### Finding the wanted surface energy among films with (11-20) faces

Which of 8 films with (11-20) faces has a surface energy of 1.510 J/m², within 0.090 J/m²? We calculate the surface energy for one candidate at a time with MACE-MPA-0 in MACE 0.3.16. Known values of the mean nearest-neighbour distance from earlier calculations are given for all candidates in the table below.

```
candidate,crystal structure,film,mean nearest-neighbour distance (Å)
BaAl2P2(11-20),P6_3/mmc,6.0 Å,2.501
ScInCu2O4(11-20),P-3m1,6.6 Å,1.901
Ga3AsP2(11-20),P3m1,7.9 Å,2.368
CdS(11-20),wurtzite,10.5 Å,2.534
TaNbC2(11-20),P-6m2,6.2 Å,2.140
TaNbC(11-20),P3m1,9.3 Å,2.138
HfMoN2(11-20),P-6m2,8.9 Å,2.115
HfTiCN(11-20),R3m,9.5 Å,2.087
```

The search is guided by earlier results for films with (11-20) faces: where the mean nearest-neighbour distance is larger, the surface energy is mostly lower.

The first candidate is HfTiCN(11-20). Its surface energy comes out as 2.923 J/m².

This is too high, so the next candidate has a larger mean nearest-neighbour distance: Ga3AsP2(11-20), with 2.368 Å. It gives 0.653 J/m².

Since the value is below the target, the next choice is TaNbC2(11-20), whose mean nearest-neighbour distance is smaller at 2.140 Å. The result is 2.699 J/m².

This search ends after three runs with no match for the target of 1.510 J/m². By the search rule, the mean nearest-neighbour distance of the wanted crystal should lie between 2.140 Å and 2.368 Å. No candidate left on the list has a mean nearest-neighbour distance there. The best result so far was that of Ga3AsP2(11-20), at 0.653 J/m².